# Which biaxial strain in the (0001) plane gives LuYAl2O6 (P-3m1) the wanted minimum direct gap

For LuYAl2O6 (P-3m1), we vary the biaxial strain in the (0001) plane and calculate the minimum direct gap with r2SCAN in VASP 6.6.1 until it meets 4.88 eV, within 0.01 eV. The crystal structures come from a prior relaxation with PBEsol. For this question, the workflow performs runs at -3.6, -2.4, -1.2 and 0 % and at no intermediate setting.

We start at 0 % and obtain 4.78 eV.

The first run uses a setting at the end of the available range and gives a value that is too low. Only settings on one side remain, so the next run uses -1.2 %, which gives 4.88 eV. That is within the tolerance, which ends the search after two runs.